**Searching crystals of space group Pmmm for a target maximum atomic spin moment**

The aim here is to find, among 14 crystals of space group Pmmm, one with a maximum atomic spin moment of 3.835 μB to within 0.100 μB. Each candidate gets its own PBE calculation in VASP, one after the other. Here is the mean nearest-neighbour distance of every candidate, as found in earlier calculations.

\begin{tabular}{lr}
\hline
candidate & mean nearest-neighbour distance (Å) \\
\hline
Mn6CoPt5 & 2.645 \\
Ti2NbVS8 & 2.371 \\
TiIrRu2O8 & 1.974 \\
MnFePd5Pt & 2.742 \\
CoCu3 & 2.499 \\
Fe3Mo3Ge2 & 2.618 \\
Ba2LaNi3O7 & 2.122 \\
Fe2Co3Ag3 & 2.605 \\
NbV2MoO8 & 1.977 \\
MnNi4Pd2Pt & 2.605 \\
MnFe2Ni7Pt2 & 2.541 \\
MnZnGaCoN & 2.103 \\
Mn2Fe3Ni7 & 2.503 \\
Ti4Al7Co & 2.721 \\
\hline
\end{tabular}

Previous calculations on crystals of space group Pmmm show a pattern: where the mean nearest-neighbour distance is larger, the maximum atomic spin moment is mostly larger as well. This steers our choice.

First up is Fe2Co3Ag3, with a maximum atomic spin moment of 2.953 μB.

That is too low, so we moved to a crystal with a larger mean nearest-neighbour distance: Ti4Al7Co, at 2.721 Å. It gives 1.021 μB.

With Ti4Al7Co, the value went the wrong way. So the mean nearest-neighbour distance is only part of the picture, and we continue. Since we fell short, the next candidate is MnFePd5Pt, whose mean nearest-neighbour distance is larger at 2.742 Å. It comes out at 3.869 μB.

That matches the target of 3.835 μB, so this crystal is our answer and the search is done.